Matching a chosen density within a set of crystals that contain oxygen

The question here is which of 13 crystals that contain oxygen has a density of 6.3 g/cm³, within 0.2 g/cm³. We calculate the density one candidate at a time, with MACE-MPA-0 in MACE 0.3.16. The table below lists the mean atomic mass of each candidate, which is already known.

```
candidate    structure  mean atomic mass (u)
LaAl2BiO6         Imm2                    50
Lu3GaO6             R3                    69
IrRu3O8           Immm                    52
Mg2WMoH4O10         P1                    27
Ba2YTaO6          C2/m                    64
Li3Al2GaO6        P31m                    20
ZrHf2GeO8         C2/m                    54
LaNbPb2O6         C2/m                    74
Li3AlGaInO6         Cm                    27
Zr6HfGeO16          C2                    44
LuNbO4            P2_1                    55
KAlSn2O6        P4/mmm                    40
TaO2          I4_1/amd                    71
```

In earlier results for crystals that contain oxygen, the density was mostly higher where the mean atomic mass was higher. We use that to pick the next candidate. To begin, we calculate LaNbPb2O6 and obtain 7.7 g/cm³. Too high, so we pick a candidate with a lower mean atomic mass. Ba2YTaO6 has 64 u and gives 6.8 g/cm³. Going by a straight line through the last two points, the target should sit at a mean atomic mass of about 58 u. The best match still available is LuNbO4, with 55 u. Its result is 7.7 g/cm³. For LuNbO4, the value went the wrong way despite the rule of thumb. The mean atomic mass does not tell the whole story. We need to come down, so we try Zr6HfGeO16, whose mean atomic mass of 44 u is lower. The calculation gives 6.3 g/cm³. Since the value is within the tolerance, this is the crystal the search was meant to find.